Here's a search through 10 crystals that contain beryllium for a minimum direct gap of 5.1 eV (tolerance 0.2 eV). Each minimum direct gap is a rev-vdW-DF2 calculation in VASP 6.6.1, done one candidate at a time.

Earlier calculations give the following formation energy for the candidates:

| candidate | structure | formation energy (eV/atom) |
|---|---|---|
| BePbSeS | P6_3mc | -0.5878 |
| BeS | zinc blende | -1.2301 |
| MnBePCl | Cm | -0.3803 |
| BePbF4 | Pnma | -2.9009 |
| BeS | P-3m1 | -1.0933 |
| BeCdH2F2 | Cmmm | -1.2414 |
| BeCl2 | Ibam | -1.5773 |
| BeS | NiAs type | -0.7309 |
| BePbSeS | P3m1 | -0.5535 |
| BeS | wurtzite | -1.2224 |

Among crystals that contain beryllium, the earlier data show formation energy and minimum direct gap mostly moving in opposite directions: a higher formation energy usually means a smaller minimum direct gap. The choice of candidates follows that. First up: BeS (zinc blende), with a minimum direct gap of 5.6 eV. That's too high, so next is a crystal with a higher formation energy: BeS (P-3m1), at -1.0933 eV/atom. It gives 4.7 eV. Too low means going to a lower formation energy. For BeS (wurtzite) (formation energy -1.2224 eV/atom) the result is 5.1 eV. This one meets the target of 5.1 eV, so the search ends here after three runs.